### Searching crystals that contain molybdenum for a target effective hole mass

Below, 9 crystals that contain molybdenum are examined one at a time until one has an effective hole mass within 0.010 mₑ of 0.766 mₑ. Each effective hole mass is calculated with r2SCAN+D3(BJ) in VASP 6.6.1. Earlier calculations give the minimum direct gap for every candidate, as shown in the following table.

| candidate | structure | minimum direct gap (eV) |
|---|---|---|
| Mo4SeS7 | Cm | 1.54 |
| MoSe2 | P6_3/mmc | 1.50 |
| MoTeSe | Pnma | 1.15 |
| WMo3Se4S4 | P3m1 | 1.00 |
| Mo2SeS3 | Pm | 1.67 |
| WMoSe4 | P-6m2 | 1.35 |
| Mo4Se7S | P3m1 | 1.01 |
| W3MoS8 | P-6m2 | 1.54 |
| Mo4Te2SeS5 | Cm | 1.08 |

Earlier results for crystals that contain molybdenum show that those with a larger minimum direct gap mostly have a smaller effective hole mass. This guides the choice of the next candidate.

Starting with Mo4Te2SeS5, we obtain 1.009 mₑ. The value is too high, which points to a larger minimum direct gap. The next choice, MoSe2 at 1.50 eV, yields 0.897 mₑ. The result lies above the target, so the search moves to a larger minimum direct gap. Mo2SeS3, at 1.67 eV, gives 0.772 mₑ. The search therefore ends with this crystal.